Which of 10 crystals that contain lutetium has a formation energy of −2.14 eV/atom, within 0.10 eV/atom? You calculate the formation energy for one candidate at a time with optB88-vdW in SIESTA 5.4.2.

We start from known values. The next table gives the volume per atom of each candidate from earlier work.

```
candidate              volume per atom (Å³)
LuAuSn (half-Heusler)                24.593
LiLu4ScS8 (F-43m)                    23.735
LiLu4AlS8 (F-43m)                    22.813
LuScCl2O2 (P4mm)                     16.075
LaLuAl2O6 (R32)                      10.753
LuAlGa2Se6 (R3)                      24.020
LuScI2O2 (P4mm)                      22.103
LiLu4InS8 (F-43m)                    24.035
LiLu4GaS8 (F-43m)                    23.067
LuSiO (R-3m)                         16.520
```

The choice follows a trend from earlier results for crystals that contain lutetium. Where the volume per atom is larger, the formation energy is mostly higher as well.

1. The search begins with LuAlGa2Se6. The calculation yields a formation energy of −0.90 eV/atom.
2. The value is too high. Next is LuSiO, whose volume per atom of 16.520 Å³ is smaller, and the result is −2.33 eV/atom.
3. That is too low, so the next candidate has a larger volume per atom: LiLu4AlS8, with 22.813 Å³. It gives −2.06 eV/atom.

That matches the target of −2.14 eV/atom, and the search ends after three runs.